A search over the pressure for a wanted density of KF (rock salt)

For KF (rock salt), the pressure is to be found at which the density comes to 3.34 g/cm³ ± 0.04 g/cm³. Each setting is calculated with PBEsol in Quantum ESPRESSO. We can perform runs at 0, 5, 10 and 15 GPa, but at no other settings.

At 0 GPa, the starting point, the calculation gives 2.60 g/cm³. The value so far is too low. Since pressure raises the density, the next run moves to 5 GPa, which gives 2.91 g/cm³. From the last two results a linear estimate of 11.9 GPa follows. The nearest available setting to this is 10 GPa, which gives 3.13 g/cm³. Assuming a straight-line dependence through the last two runs, the target would be met at about 14.8 GPa. At 15 GPa, the nearest available setting, the result is 3.31 g/cm³. This value satisfies the tolerance, so the protocol stops at this point.